For AlN (zinc blende), the share of Al replaced by Sc is varied until the transverse speed of sound comes to 4.1 km/s within 0.1 km/s. Runs use UPET 0.3.1 with PET-OMat-S. The available settings are 0, 25, 50, 75 and 100 %. Runs at other settings are not possible.

Run 1 at 25 %: 5.1 km/s. The value is too high. With only one run the direction is unknown, so the next run probes 0 % and gives 6.3 km/s. From a straight line through the last two results, the target lies near 46 %. At 50 %, the closest available setting, the result is 4.4 km/s. The last step moved toward the target without reaching it. At 75 %, further on, the result is 4.0 km/s. The tolerance is met, which completes the search after four runs.